### Selecting one of the crystals that contain boron by its density

Which of 12 crystals that contain boron has a density of 6.469 g/cm³, within 0.100 g/cm³? The density is calculated one candidate at a time with PBE in VASP. Known values of the mean atomic mass for all candidates:

| candidate | structure | mean atomic mass (u) |
|---|---|---|
| CrFeBP | Pmn2_1 | 37.41 |
| YMg2B6 | Cmmm | 22.49 |
| AlB5P6 | Cm | 22.24 |
| B4Sb2AsP | P-42m | 49.08 |
| Ti3VB4 | Pm | 29.72 |
| ZrNbB4 | Pmmm | 37.90 |
| Al2GaBN4 | P3m1 | 23.82 |
| InB2N3 | Cm | 29.74 |
| Mg2B2O5 | P-1 | 16.69 |
| Al3BN4 | P3m1 | 18.47 |
| ScB4N5 | R3m | 15.82 |
| YBO3 | R-3c | 29.54 |

Earlier data on crystals that contain boron show a trend. A higher mean atomic mass mostly comes with a higher density. First candidate: Ti3VB4. Result: 4.817 g/cm³. The value is below the target, so we pick a higher mean atomic mass. ZrNbB4 has 37.90 u and gives 6.452 g/cm³. This crystal is the one that was looked for.